**Worked example: which strain along [010] under uniaxial stress yields the wanted volume per atom for Al5InP6 (Cm)**

We want the strain along [010] under uniaxial stress at which Al5InP6 (Cm) has a volume per atom of 21.000 Å³. A deviation of up to 0.020 Å³ is acceptable. The calculations use PET-OMAD-S in UPET 0.3.1. The calculations are limited to the settings -3, -2, -1 and 0 %.

Step 1: run at 0 %. The value is 21.212 Å³. The value so far is too high. We know that stretching a crystal usually gives it more volume. This tells us which side to search. The next setting is -1 %, and it gives 21.109 Å³. A straight line through the last two runs reaches the target at about -2.1 %. The nearest available setting is -2 %. It gives 21.006 Å³. The value matches the target within the tolerance. The search is complete after three runs.